To find a crystal with a minimum direct gap of 6.50 eV within 0.20 eV among 11 crystals of space group I-4, candidates are calculated one after another with WC in GPAW. The calculations rest on structures relaxed earlier with r2SCAN.

The search can draw on the mean atomic mass, which is known for every candidate:

```
candidate   mean atomic mass (u)
AlGaAg2Se4                    79
Hf2SiGeO8                     49
InCu2BS4                      48
Ti2SiGeO8                     27
YScV2O8                       30
Zr2SiGeO8                     34
SrCaTaGaO6                    47
SrCdSn2P4                     70
AlPS4                         31
AlNO4                         17
Si9Pb                         46
```

Among crystals of space group I-4, a higher mean atomic mass mostly goes with a smaller minimum direct gap, according to earlier results. The search uses this trend to pick the next candidate.

For Hf2SiGeO8, the first candidate, the result is 4.67 eV. With the result below the target, the search moves to a lower mean atomic mass and takes AlPS4 (31 u), which gives 2.59 eV. The result for AlPS4 moved away from the target, against the rule of thumb, so the mean atomic mass is not all that matters. The search continues. With the result below the target, the search moves to a lower mean atomic mass and takes Ti2SiGeO8 (27 u), which gives 2.58 eV. Ti2SiGeO8 does not follow the rule of thumb, since its result lies further from the target. Factors besides the mean atomic mass play a part, and the search continues. A value that is too low calls for a lower mean atomic mass, so AlNO4, whose mean atomic mass is 17 u, is calculated next, giving 6.54 eV. With this result the crystal sought is found, and no further candidates are examined.